At which pressure does the lattice parameter c of SiGe3C2 (P3m1) reach 11.354 Å, within 0.009 Å? We answer this with r2SCAN+rVV10 calculations in the unnamed code. Runs can be performed at 0, 0.5, 1 and 2 GPa, but not at any intermediate setting.

A first run at 2 GPa gives 11.272 Å. The result so far is too low. Since pressure usually shortens the lattice parameters, we move to 0.5 GPa, which gives 11.401 Å. A linear estimate from the last two results points to about 1.05 GPa, so we run at 1 GPa and obtain 11.353 Å. This is within the tolerance, so the search ends here after three runs.